This search looked for a crystal among 13 germanium-doped crystals whose maximum gap near the Fermi level was 2.5 eV to within 0.1 eV. Each candidate was calculated separately with PBE in VASP. Values of distance to the site's neighbours for each candidate, taken from earlier calculations, were as follows.

| candidate | crystal structure | defect | mean distance to neighbours (Å) |
|---|---|---|---|
| SiPbC2 | P-4m2 | Ge-doped, cell of 32 atoms | 2.04 |
| Al5In2P7 | R3m | Ge-doped, cell of 42 atoms | 2.47 |
| Na3PSe4 | P-42_1c | Ge-doped, cell of 32 atoms | 2.39 |
| Ga6AsN5 | P31m | Ge-doped, cell of 36 atoms | 1.96 |
| Nb3Ga3N8 | Pm | Ge-doped, cell of 28 atoms | 1.90 |
| AlBAs2 | R3m | Ge-doped, cell of 28 atoms | 2.57 |
| Si3N4 | I-43d | Ge-doped, cell of 28 atoms | 1.86 |
| AlGa2N3 | R3 | Ge-doped, cell of 48 atoms | 1.93 |
| Al3Ga2InN6 | P3m1 | Ge-doped, cell of 36 atoms | 1.93 |
| ScInN2 | P-3m1 | Ge-doped, cell of 36 atoms | 2.13 |
| AlGa4B3N8 | Pmm2 | Ge-doped, cell of 32 atoms | 1.87 |
| B3SbAs2 | Cm | Ge-doped, cell of 36 atoms | 2.13 |
| AlBO3 | R-3c | Ge-doped, cell of 40 atoms | 1.80 |

Among germanium-doped crystals, a larger distance to the site's neighbours had mostly gone with a smaller maximum gap near the Fermi level in earlier results, and the choice was guided by this.

Ge-doped Si3N4 was calculated first and gave 3.7 eV. Being too high, the value called for a crystal with a larger distance to the site's neighbours. Ge-doped ScInN2, at 2.13 Å, was chosen and gave 0.7 eV. A straight line through the last two results put the target at a distance to the site's neighbours of about 1.97 Å. Of the remaining candidates, Ge-doped Ga6AsN5 came nearest, with 1.96 Å, and it gave 0.6 eV. Contrary to the rule of thumb, Ge-doped Ga6AsN5 moved the result away from the target. This showed that distance to the site's neighbours alone did not decide the outcome, and the search went on. To bring the value up toward the target, Ge-doped AlGa4B3N8 was taken next for its smaller distance to the site's neighbours of 1.87 Å. The result was 2.5 eV. This crystal met the tolerance, and the search ended with it. In total, four runs were made.